# SiC (P6_3mc): adjusting biaxial strain in the (11-20) plane to reach a given maximum zone-centre phonon frequency without LO shift

The aim is to find the biaxial strain in the (11-20) plane at which SiC (P6_3mc) has a maximum zone-centre phonon frequency without LO shift of 891.2 cm⁻¹ to within 3.0 cm⁻¹, using r2SCAN in the unnamed plane-wave code. The settings open to us are limited to 0, +1, +2 and +3 %.

We started at +1 %, which gives 933.3 cm⁻¹. The value lies above the target, so a second point at 0 % was calculated to fix the direction. It gives 955.4 cm⁻¹. From the last two runs, a linear estimate gives roughly +2.9 %. The run at +3 %, the closest available, yields 889.1 cm⁻¹. That is within the tolerance of the target, so the search stops here.